Here we search for the strain along [110] under uniaxial stress that gives LaLuAl2O6 (I-42m) a uniaxial stress of −5.11 GPa, to within 0.50 GPa. The calculations are done with MACE-MPA-0, using MACE 0.3.16. It helps to know from the start that runs are possible only at -2, -1, +1 and +2 % and at no setting in between.

Our first calculation is at +1 %, and the result is 2.28 GPa. The value so far is too high. We know that more stretching needs more tensile stress, so the next setting should lie on the side this points to. We try −2 %, which gives −5.17 GPa.

This is within the tolerance, so we stop. In total the search needed two runs. Interpolating between our results, we find that the value would be exactly −5.11 GPa at about −1.98 %.